Question: which of 12 crystals of four elements has a volume per atom of 10.6 Å³, within 1.0 Å³? The volume per atom is calculated for one candidate at a time, with r2SCAN in the unnamed plane-wave code.

Known mean atomic masses of the candidates:

| candidate | structure | mean atomic mass (u) |
|---|---|---|
| BaSrBiCl | P4/mmm | 117 |
| Li2CdGeSe4 | I-42m | 64 |
| Ba3Ti2SnO9 | Cmm2 | 51 |
| Ca3NbVO8 | Cm | 30 |
| Al2Ga2SiO8 | C2/m | 27 |
| Cd4SnTe2S3 | I4mm | 92 |
| CsKNa2Se2 | P-4m2 | 63 |
| Al7Sb2As4P | R3m | 55 |
| ZnHgTeSe | P3m1 | 118 |
| YNiBC | P4/nmm | 43 |
| LuAlGa2O6 | Cm | 44 |
| Ba2NbBiO6 | P4/mmm | 67 |

For crystals of four elements, earlier results link a higher mean atomic mass with a larger volume per atom in most cases. Candidates are picked with this in mind. Run 1 is Ca3NbVO8. Result: 13.9 Å³. The result is above target. Next comes Al2Ga2SiO8, whose mean atomic mass is lower at 27 u, and it gives 10.1 Å³. This crystal fits the target, and the search ends after two runs.